Finding a crystal with a set density among crystals of four elements

We search 11 crystals of four elements for a density of 5.45 g/cm³ within 0.20 g/cm³, calculating each candidate separately with rev-vdW-DF2 in VASP 6.6.1.

The mean atomic mass is available in advance for every candidate and appears in the table below.

```
candidate	structure	mean atomic mass (u)
CrNiBr3Cl3	R3	57.1
Cr2ReMoO12	Pm	36.1
InFePI	P4mm	82.1
TaWSe2S2	Pm	97.8
ScNi6AsP3	P-6m2	51.4
BaP2H4O4	Ccce	24.3
GaInSbCl	P3m1	85.4
Sn2Pb2Te3Se	Pm	139.2
GaGeBiTe4	R3m	123.1
TaPtTe2S2	P2/m	115.9
SiGeP2Br2	C2	53.7
```

For crystals of four elements, earlier results link a higher mean atomic mass to a higher density in most cases, and the choice of the next candidate follows this trend. For TaPtTe2S2, the first candidate, the calculation yields 8.32 g/cm³. That is too high, so the next candidate has a lower mean atomic mass: CrNiBr3Cl3, at 57.1 u. It gives 4.08 g/cm³. The last two results, joined by a straight line, point to a mean atomic mass of about 76.1 u. Of the candidates left, InFePI lies closest with 82.1 u. It gives 5.48 g/cm³. With this result inside the tolerance, the search is complete.